Selection among crystals of space group Pa-3 of a crystal with a prescribed minimum direct gap

One of 11 crystals of space group Pa-3 with a minimum direct gap of 1.13 eV, within a tolerance of 0.20 eV, is sought. The candidates are calculated in turn with r2SCAN, using VASP 6.6.1.

The formation energy of each candidate is known from earlier calculations and is listed in the table below.

```
candidate  formation energy (eV/atom)
AlSb                           -0.123
PtAs2                          -0.607
PtP2                           -0.796
SiN2                           -0.678
SnS2O6                         -1.400
MgTe2                          -0.712
MgF2                           -3.819
SnSe2O6                        -1.171
SnTe2O6                        -1.372
PdP2                           -0.445
AlAs                           -0.454
```

Among crystals of space group Pa-3, earlier results indicate that the minimum direct gap is mostly smaller where the formation energy is higher. The candidates are selected with this in mind. A value of 4.37 eV results for SnTe2O6, the first candidate. This result is too high, so a crystal with a higher formation energy is taken next: AlSb, with a formation energy of -0.123 eV/atom. It gives 0.32 eV. From a straight line through the two most recent results, a formation energy of about -0.373 eV/atom is expected to meet the target. The next candidate is PdP2, whose formation energy of -0.445 eV/atom comes closest, and the result is 0.86 eV. A straight line through the last two results places the target at a formation energy of about -0.606 eV/atom. Of the candidates left, PtAs2 comes nearest, with -0.607 eV/atom, and it gives 1.11 eV. This crystal is therefore the one that was sought, and the search ends.